This brief searches 11 crystals that contain titanium for one whose shear modulus is 115.3 GPa, to within 3.0 GPa. Each candidate is calculated in turn with SevenNet-0, using SevenNet.

The table lists the volume per atom of each candidate, taken from earlier calculations.

```
candidate      structure  volume per atom (Å³)
TiWSi2            Pmc2_1                 14.51
Ti3Al2Ga            C2/m                 16.01
Ti5CN4              Immm                  9.71
BaCaTi4Pb2O12       Amm2                 13.92
HfTiO               P2/c                 13.57
TiRu           CsCl type                 14.69
HfTiSiGeO8          Imm2                 10.26
TiCrB3              Cmcm                  8.65
La2TiPbO6            R-3                 15.39
Zr4TiN5             Immm                 11.82
TiCu                C2/m                 14.67
```

For crystals that contain titanium, earlier results suggest that the volume per atom and the shear modulus tend to move in opposite directions. Candidates with a larger volume per atom are therefore expected to have a lower shear modulus. The search begins with HfTiO. Its shear modulus is 77.7 GPa. This is too low, so a crystal with a smaller volume per atom is tried next: Zr4TiN5, whose volume per atom is 11.82 Å³. It gives 104.0 GPa. A linear estimate based on the last two results points to a volume per atom of about 11.07 Å³, and HfTiSiGeO8, the nearest remaining candidate at 10.26 Å³, yields 113.4 GPa. This is the crystal that was sought, and no further candidates need to be checked.